We search for the pressure that brings the band gap of SiSn3O8 (P2/m) to 2.740 eV ± 0.050 eV, using r2SCAN in GPAW 26.7.0. No settings other than 0, 5, 10 and 20 GPa can be run.

We start at 5 GPa and obtain 2.513 eV.

The value is below the target. To see the direction of change, the next run is at 0 GPa, which gives 2.253 eV.

A straight line through the two latest results crosses the target at roughly 9.4 GPa. With 10 GPa as the nearest available setting, the run gives 2.759 eV.

This is within the tolerance, so the search ends after three runs.